## Finding the biaxial strain in the (001) plane that gives CdO (rock salt) the wanted strain normal to the plane

For CdO (rock salt), we search for the biaxial strain in the (001) plane that gives a strain normal to the plane of 1.051 %, with a tolerance of 0.200 %. The calculations use PET-OMat-S in UPET 0.3.1. The available settings are -2, -1, +1 and +2 %. Nothing in between can be computed.

The first run, at +2 %, gives -2.073 %. We know that a crystal that is stretched in a plane usually gets thinner across it. With the current value too low, that points towards -1 %, and the run there gives 1.127 %. That falls within the tolerance, so the search is finished.